Which of 13 crystals of space group Pmm2 has a longitudinal speed of sound of 4.886 km/s, within 0.080 km/s? We calculate the longitudinal speed of sound one candidate at a time with Stillinger-Weber in LAMMPS. For each candidate, the volume per atom from earlier calculations is as follows.

| candidate | volume per atom (Å³) |
|---|---|
| Hg4TeSeS2 | 27.795 |
| Hg4Te2SeS | 29.934 |
| Hg8Te7Se | 32.965 |
| Zn3CdTe2SeS | 26.052 |
| Cd6Te2SeS3 | 28.118 |
| Zn2Hg2SeS3 | 23.125 |
| Zn4TeSe2S | 23.599 |
| Cd4Te3Se | 32.311 |
| Cd4Te2SeS | 29.920 |
| Cd3HgSe2S2 | 26.320 |
| Zn4Te2SeS | 24.935 |
| Cd4Te3S | 31.455 |
| ZnCdTeSe | 28.009 |

For crystals of space group Pmm2, earlier calculations suggest that the volume per atom and the longitudinal speed of sound tend to move in opposite directions: a larger volume per atom mostly means a lower longitudinal speed of sound. That guides which candidate to try. The search begins with Zn3CdTe2SeS. Its longitudinal speed of sound is 4.494 km/s. That is too low, so a crystal with a smaller volume per atom is next: Zn4TeSe2S, whose volume per atom is 23.599 Å³. It gives 5.044 km/s. The linear estimate from the last two results is a volume per atom of about 24.304 Å³. We take Zn4Te2SeS, at 24.935 Å³ the nearest one left, and get 4.882 km/s. That fits the target of 4.886 km/s, so this crystal is the answer.